Which of 8 crystals that contain copper has a minimum direct gap of 2.247 eV, within 0.060 eV? The minimum direct gap is calculated with G0W0@PBE in VASP, one candidate at a time. Before these calculations, the structures had been relaxed with PBEsol. Each candidate's mean atomic mass is known beforehand:

| candidate | structure | mean atomic mass (u) |
|---|---|---|
| Li2CuI3 | P-3m1 | 76 |
| Ga2Cu2SeS3 | C2 | 55 |
| GaCuO2 | R-3m | 41 |
| Cu3AgO2 | R-3m | 55 |
| AlGaCu2O4 | P2/m | 36 |
| CuScO2 | R-3m | 35 |
| InCuO2 | R-3m | 53 |
| CuCl | wurtzite | 49 |

In previous results for crystals that contain copper, the minimum direct gap is mostly smaller when the mean atomic mass is higher. That trend guides which candidate to try.

We start with CuScO2. Its minimum direct gap comes out as 3.630 eV.

Too high, so a higher mean atomic mass is wanted next. Ga2Cu2SeS3, with 55 u, gives 1.069 eV.

The linear estimate from the last two results is a mean atomic mass of about 46 u. The closest remaining candidate is CuCl (49 u). It gives 1.651 eV.

Through the last two results a straight line suggests a mean atomic mass near 43 u. GaCuO2, at 41 u, is the nearest of the remaining candidates and gives 3.049 eV.

Summary after four runs: the wanted crystal should have a mean atomic mass somewhere between 41 u and 49 u, going by the results and the rule behind the search. The untried candidates all lie outside this range, so the search ends here. The closest value obtained was 1.651 eV, for CuCl.